### Finding the right minimum direct gap among crystals of three elements

Calculations with WC in GPAW, made one candidate at a time, are used to find which of 12 crystals of three elements reaches a minimum direct gap of 0.962 eV, within 0.080 eV. Before any of these values were calculated, the structures were relaxed using PBE.

The candidates and their known values of mean atomic mass are these:

| candidate | mean atomic mass (u) |
|---|---|
| HfTiO4 (P2_1) | 48.39 |
| Hf2SiN4 (Cc) | 63.01 |
| ScInO3 (R32) | 41.55 |
| Na3NbO8 (I-42m) | 24.16 |
| Cs3GaP2 (C2/c) | 88.40 |
| YInN2 (R-3m) | 57.94 |
| MgZnO2 (Pmn2_1) | 30.42 |
| ZrHfO4 (I4_1/a) | 55.62 |
| Li2TiO3 (C2/c) | 18.29 |
| K2AgBi (Cmcm) | 98.76 |
| ZrTiO4 (Cmmm) | 33.85 |
| GeSnN2 (Ima2) | 54.84 |

The choice is guided by what earlier results show for crystals of three elements: those with a higher mean atomic mass mostly have a smaller minimum direct gap.

1. Beginning with HfTiO4, we obtain a minimum direct gap of 2.561 eV.
2. The last result is too high. Going to a higher mean atomic mass means K2AgBi, with 98.76 u, and its result is 0.945 eV.

With that result, the search has found its crystal, after two runs.